## Computational search for a given ionisation energy in films that contain zinc

HSE06@PBE calculations in GPAW are used to identify, among 12 films that contain zinc, a crystal whose ionisation energy equals 7.165 eV within 0.100 eV. One candidate is calculated at a time. All calculations were carried out on structures previously relaxed with PBEsol.

Below, the candidates are given with the band gap known from earlier calculations.

\begin{tabular}{lrrr}
\hline
candidate & crystal structure & film & band gap (eV) \\
\hline
ZnCl2(010) & Pna2\_1 & 15.6 Å & 5.1 \\
ZnWO4(001) & P2/c & 7.4 Å & 3.9 \\
ZnCd2Te2S(11-20) & P3m1 & 6.5 Å & 2.4 \\
Zn3Hg2F10(001) & – & 8 Å, Hg at the surface & 4.7 \\
Mg2Zn3CdO6(10-10) & P31m & 14.9 Å & 3.1 \\
ZnCdSnO4(010) & – & 10 Å, Zn at the surface & 2.5 \\
NaZnF3(001) & Pnma & 8.1 Å & 6.1 \\
BaZnAsF(100) & P4/nmm & 8.4 Å & 1.7 \\
Mg3Zn2O5(010) & Immm & 4.2 Å & 4.0 \\
ZnS(11-20) & wurtzite & 3.8 Å & 4.3 \\
ZnO(001) & rock salt & 10.7 Å & 2.5 \\
Na2ZnGeO4(010) & C222\_1 & 7.7 Å & 3.9 \\
\hline
\end{tabular}

In previous results for films that contain zinc, the band gap and the ionisation energy tend to rise together, so a larger band gap is taken to indicate a higher ionisation energy when candidates are selected.

The search begins with ZnO(001), for which an ionisation energy of 6.498 eV is calculated. The value falls short of the target, so a candidate with a larger band gap is chosen. For ZnWO4(001) (3.9 eV), 8.872 eV is obtained. The target is estimated at a band gap of about 2.9 eV by a straight line through the last two points, and Mg2Zn3CdO6(10-10), with 3.1 eV, is the closest remaining choice. It gives 7.181 eV. This crystal is therefore the one sought, and the search was ended after three runs.